RbLiSe (P4/nmm): adjusting the thickness of a film with (100) faces to reach a given electron affinity

The task is to find the thickness of a film with (100) faces at which RbLiSe (P4/nmm) has an electron affinity of 1.82 eV, to within 0.02 eV, using calculations with PBEsol in VASP. You are limited to the settings 6.8, 11.4, 16 and 20.5 Å, and no runs can be made at values in between.

At 6.8 Å, where we start, the calculation gives 2.17 eV.

Since the first run already sat at an end of the range and came out too high, the search can only move the other way. 16 Å gives 1.86 eV.

Since the last step helped but fell short, we take a further step to 20.5 Å. The result is 1.82 eV.

Since the value now falls within the tolerance, no further runs are needed, and the search finishes after three runs.